For Cd8Te3Se4S (P3m1), the question is which biaxial strain in the (0001) plane yields an in-plane stress of −0.4 GPa within 0.1 GPa. Calculations with PBE, carried out in VASP, provide the answer. It should be kept in mind that the calculations were restricted to -1, -0.5, +0.5 and +1 %.

We begin at +1 %, where the calculation yields 0.7 GPa. The current value is too high, and the physics offers a clear guide here: more stretching needs more tensile stress. Following this, the search turns to −0.5 %, where the value is −0.4 GPa. This meets the target of −0.4 GPa within the tolerance, which concludes the search after two runs.